Goal of this workflow: a lattice parameter a of 5.10 Å (within 0.01 Å) for Si2GeO6 (C222), reached by adjusting the pressure. Each run is a PBEsol calculation in VASP 6.6.1. The set of settings that can be run is fixed to 0, 3, 6 and 9 GPa.

At 0 GPa, the first calculation comes out at 5.14 Å. The result so far is too high. Since pressure usually shortens the lattice parameters, the next run moves to 6 GPa, which gives 5.07 Å. From the last two runs, a linear estimate lands at about 3.4 GPa. The closest setting we have is 3 GPa. There the value is 5.10 Å. This is within the tolerance of the target, so the search stops here.

All runs are summarised in the following table, kept in the order in which they ran.

```json
[
  {"pressure (GPa)": 0, "a (Å)": 5.14},
  {"pressure (GPa)": 6, "a (Å)": 5.07},
  {"pressure (GPa)": 3, "a (Å)": 5.10}
]
```